The task is to find the strain along [0001] under uniaxial stress at which LuScO3 (R3m) has a mean nearest-neighbour distance of 2.077 Å, to within 0.001 Å. The mean nearest-neighbour distance is calculated with PBEsol in VASP. Runs are possible at -1.5, 0, +1.5 and +3 % and at no other setting.

We start at 0 %. The result is 2.070 Å.

It is known that stretching a crystal usually moves its atoms apart. Since the value so far is too low, this points the search toward +1.5 %, and that setting gives 2.077 Å. Since this value lies within the tolerance, no further run is needed.